A search over crystals that contain phosphorus for a given band gap

Calculations with WC in FLEUR are used to identify which of 12 crystals that contain phosphorus has a band gap of 1.488 eV, to within 0.060 eV. They are done one candidate at a time. Before the present calculations, all structures were relaxed with PBEsol. The table below lists the candidates together with their mean atomic mass, which is already known.

```
candidate    structure  mean atomic mass (u)
SrPd2P2         I4/mmm                    72
Ga2B3P5           Imm2                    33
BP         zinc blende                    21
In2PN            P-4m2                    69
BaFe2P2         I4/mmm                    62
BaMn2P2          P-3m1                    62
AlP        zinc blende                    29
B12SbP             R3m                    20
Ga3InAsP3         P3m1                    61
Ga2PN             P3m1                    46
GaP        zinc blende                    50
Al2AsP             R3m                    40
```

Earlier results for crystals that contain phosphorus show that those with a higher mean atomic mass mostly have a smaller band gap. This guides the choice of the next candidate.

Starting with Ga3InAsP3, the band gap is found to be 0.618 eV. This is too low, so a crystal with a lower mean atomic mass is chosen next: Al2AsP, with a mean atomic mass of 40 u. It gives 1.257 eV. The last two results indicate, by a linear estimate, a mean atomic mass of roughly 32 u. Among those left, Ga2B3P5 with 33 u is nearest, and its result is 0.293 eV. This departs from the rule of thumb: Ga2B3P5 lies further from the target. The mean atomic mass is thus not the only factor, and the search proceeds. Since the value lies below the target, B12SbP follows, with its lower mean atomic mass of 20 u. It yields 2.552 eV. A straight line through the last two results puts the target at a mean atomic mass of about 26 u. Of the remaining candidates, AlP comes nearest (29 u), and it gives 1.458 eV. Since this is within the tolerance, this crystal is the one that was looked for.